Among 12 crystals that contain copper, we look for an elastic constant C12 of 95.55 GPa, with a tolerance of 4.00 GPa. The elastic constant C12 is calculated with PET-OMat-S in UPET 0.3.1, one crystal after another. Here are the volumes per atom of the candidates, from calculations done before.

| candidate | volume per atom (Å³) |
|---|---|
| Zn2CdCuO4 (P3m1) | 13.3 |
| Ti2CuPt (P4/mmm) | 15.2 |
| NiCu3Pt (P3m1) | 13.7 |
| V3Cu2 (I4/mmm) | 12.9 |
| ThAl8Cu4 (I4/mmm) | 15.7 |
| CuAgPt (half-Heusler) | 17.1 |
| TiCuAg2 (P3m1) | 16.2 |
| NiCuMo (P3m1) | 13.0 |
| Co3Cu3Sn2 (R-3m) | 13.7 |
| GaCoCuRu (P4mm) | 12.6 |
| ZnCuTeS (R3m) | 22.5 |
| Co3NiCu8Ag4 (P3m1) | 13.2 |

For crystals that contain copper, earlier results suggest that as the volume per atom rises, the elastic constant C12 tends to fall. That helps in choosing which candidate to try.

Our first choice is NiCu3Pt, with a result of 134.20 GPa. This is too high, so we go to a crystal with a larger volume per atom: TiCuAg2, whose volume per atom is 16.2 Å³. It gives 97.20 GPa. The search ends here, since this crystal is the one sought.